The aim is the strain along [010] under uniaxial stress that brings the density of ZrTi4N5 (C2/m) to 5.782 g/cm³, within 0.004 g/cm³. Calculations with PET-OMat-S in UPET answer this. Runs exist for -3, -2, -1 and 0 % and for no other setting.

Starting at 0 %, the result is 5.756 g/cm³. -2 % is chosen next because the value is too low and stretching a crystal usually lowers its density. It gives 5.809 g/cm³. From a straight line through the last two results, the target lies at about -1.0 %. We run at -1 %, the nearest setting available, and obtain 5.782 g/cm³. The target of 5.782 g/cm³ is thus met within tolerance, after three runs.

The runs described above are summarized in the following table, in order of execution.

| strain (%) | density (g/cm³) |
|---|---|
| 0 | 5.756 |
| -2 | 5.809 |
| -1 | 5.782 |